We look for the strain along [010] under uniaxial stress that gives SrZrO3 (Pnma) a volume per atom of 13.944 Å³, within 0.010 Å³, using rigid-ion Morse calculations in LAMMPS. The available runs cover -3, -2, -1 and 0 % and nothing in between.

We start at 0 % and obtain 14.027 Å³. So far the result is too high, and stretching a crystal usually gives it more volume. That points the search toward -1 %, where the value becomes 13.946 Å³. This lies close enough to the target to end the search.